# Mean nearest-neighbour distance of Ge2Pb (P-6m2) as a function of share of Ge replaced by Si

Using PBE in VASP, runs at several settings of the share of Ge replaced by Si are made until the mean nearest-neighbour distance of Ge2Pb (P-6m2) lies within 0.01 Å of 2.49 Å. The available settings are limited to 0, 12.5, 62.5, 75 and 100 %.

The first run, at 0 %, gives 2.60 Å. With the extreme setting already giving too high a value, only settings in one direction are left to test. Next is 12.5 %, with a result of 2.58 Å. The value moved toward the target without reaching it. A run further on, at 62.5 %, gives 2.54 Å.

This step was in the right direction but too short. Continuing to 100 % gives 2.48 Å. This run is within the tolerance, and the search concludes after four runs. By interpolation, the setting for exactly 2.49 Å is about 93.7 %.